The aim is to find the share of Zn replaced by Hg at which ZnSe (zinc blende) has a density of 7.6 g/cm³, to within 0.1 g/cm³. Each trial setting is calculated with Stillinger-Weber using LAMMPS 22 Jul 2025. Runs are available at 0, 25, 50, 75 and 100 % and at no other settings.

The first run, at 50 %, gives 7.0 g/cm³. That is below the target. To learn which way to go we need a second point, and at 0 % the result is 5.3 g/cm³. From the last two results, a linear estimate places the target at roughly 68 %. The run at 75 %, the nearest available setting, yields 7.6 g/cm³. That is within the tolerance, and the search stops here, after three runs in total.